Crystals of space group P3m1: identification of a crystal with a target minimum optical phonon frequency

Which of 13 crystals of space group P3m1 has a minimum optical phonon frequency of 159.1 cm⁻¹ within 6.0 cm⁻¹? Candidates are calculated one after the other with PBEsol in VASP. Values of mean nearest-neighbour distance for each candidate, from earlier calculations, are listed below.

| candidate | mean nearest-neighbour distance (Å) |
|---|---|
| LaZnAgAs2 | 2.6674 |
| Cd5HgSe3S3 | 2.5715 |
| ZrMoN | 2.1482 |
| Al4SbAs3 | 2.4875 |
| LaAgSeO | 2.4305 |
| Cd3HgTe2Se2 | 2.6901 |
| BaTiO3 | 2.1090 |
| GaIn3AsN3 | 2.1865 |
| Ga6Sb2AsP3 | 2.4172 |
| LaAgTeO | 2.4269 |
| ZnSiN2 | 1.7806 |
| LaAgSO | 2.3919 |
| Cd4Hg2Te3Se3 | 2.6976 |

Earlier results for crystals of space group P3m1 show that those with a larger mean nearest-neighbour distance mostly have a lower minimum optical phonon frequency. This guides the choice of candidates.

BaTiO3 is calculated first and gives 107.1 cm⁻¹.

Too low. Moving to a smaller mean nearest-neighbour distance, the next run is ZnSiN2 (mean nearest-neighbour distance 1.7806 Å), with a result of 162.0 cm⁻¹.

This is the required crystal. The search is complete after two runs.